Among 14 crystals of space group R3, we look for a formation energy of −0.3293 eV/atom within 0.0800 eV/atom, computing each candidate with PBE+D3(BJ) in CP2K 2026.2.

Earlier calculations give the mean nearest-neighbour distance for every candidate, as the following table shows.

```
candidate      mean nearest-neighbour distance (Å)
AlGa2InSe6                                  2.5415
AlGa2InS6                                   2.3947
CdGeCl6                                     2.3786
Ag3SI                                       2.6205
Sn3SeS5                                     2.6146
Al2GaInO6                                   1.9173
Li3SI                                       2.4865
LuAl2GaO6                                   1.9364
AlGaIn2O6                                   1.9773
AlGaIn2Se6                                  2.5835
MgZnCd2Sn4O12                               2.0881
AlGaIn2S6                                   2.4317
MgZnSn2O6                                   2.0531
Sn3Se5S                                     2.6911
```

The choice follows a trend seen in earlier results for crystals of space group R3. Those with a larger mean nearest-neighbour distance mostly also have a higher formation energy.

Candidate one is AlGa2InS6, which yields −0.8291 eV/atom.

The result lies below the target. We move to a larger mean nearest-neighbour distance and choose AlGaIn2Se6 (2.5835 Å), which yields −0.5519 eV/atom.

Too low. Next comes Sn3Se5S, with a larger mean nearest-neighbour distance of 2.6911 Å. We obtain −0.3687 eV/atom.

This crystal matches the target of −0.3293 eV/atom, and the search stops after three runs.